Finding the biaxial strain in the (010) plane at which PtMo (Pmma) reaches a target density

Which biaxial strain in the (010) plane gives PtMo (Pmma) a density of 16.62 g/cm³, allowing 0.03 g/cm³? The answer comes from calculations with AM05, run in VASP. Runs can only be done at -2.4, -1.6, -0.8 and 0 %. Nothing in between is available.

At 0 %, the first calculation yields 16.38 g/cm³. We know that stretching a crystal usually lowers its density. With the value so far too low, the next setting to try is -0.8 %. It gives 16.55 g/cm³. The target is still ahead in the same direction. At -2.4 %, the result is 16.85 g/cm³. Between -2.4 % and -0.8 % the value crosses the target, so -1.6 % is tried next, giving 16.71 g/cm³. Settings -1.6 % and -0.8 % are neighbours, and their results enclose 16.62 g/cm³. Both miss the tolerance. The best available choice is -0.8 %, giving 16.55 g/cm³, while a straight line between the two results crosses the target at about -1.15 %.

Below, the runs discussed above are listed in the sequence in which they were performed.

\begin{tabular}{lr}
\hline
strain (\%) & density (g/cm³) \\
\hline
0 & 16.38 \\
-0.8 & 16.55 \\
-2.4 & 16.85 \\
-1.6 & 16.71 \\
\hline
\end{tabular}